Among 11 crystals that contain cobalt, the aim is one with a formation energy of −0.343 eV/atom, give or take 0.030 eV/atom. The formation energy is calculated with r2SCAN in VASP 6.6.1 for one candidate after another.

As a starting point, here is the mean nearest-neighbour distance of each candidate from earlier calculations.

```
candidate             mean nearest-neighbour distance (Å)
CoMo (Pmma)                                         2.572
Co2Ni2PtSi10 (R3m)                                  2.298
CoNiPt2Ge4 (Pm)                                     2.383
CoPtO2 (R-3m)                                       1.924
Ti3Co2Si3 (Cmcm)                                    2.354
CoPtSi (P6_3/mmc)                                   2.410
Sr2CoWO6 (Fm-3m)                                    2.109
Co4NiSi10 (R-3m)                                    2.286
ZrHfCo2Ni2Si4 (C2/m)                                2.358
TiAlCoPt (Pmmm)                                     2.612
CoIrSi2 (Pmn2_1)                                    2.315
```

Previous results offer a hint for crystals that contain cobalt: where the mean nearest-neighbour distance is larger, the formation energy is mostly higher too. Starting with Ti3Co2Si3, the calculation gives −0.750 eV/atom. Below the target, then. Next in line is CoPtSi, chosen for its larger mean nearest-neighbour distance of 2.410 Å, and it gives −0.319 eV/atom. This is the crystal the search was looking for, found after two runs.